# Finding the biaxial strain in the (001) plane that gives PdBi2 (I4/mmm) a chosen volume per atom

For PdBi2 (I4/mmm), we search for the biaxial strain in the (001) plane that gives a volume per atom of 23.86 Å³ within 0.05 Å³. The calculations use PBE+D3(BJ) in the unnamed plane-wave code. Only the settings -2.4, -1.2, 0, +1.2 and +2.4 % are open to calculation.

Our first run uses -2.4 % and returns 23.62 Å³.

So far the result is too low, and stretching a crystal usually gives it more volume. The search therefore continues with -1.2 % and obtains 23.85 Å³.

With this value inside the tolerance, no further run is needed.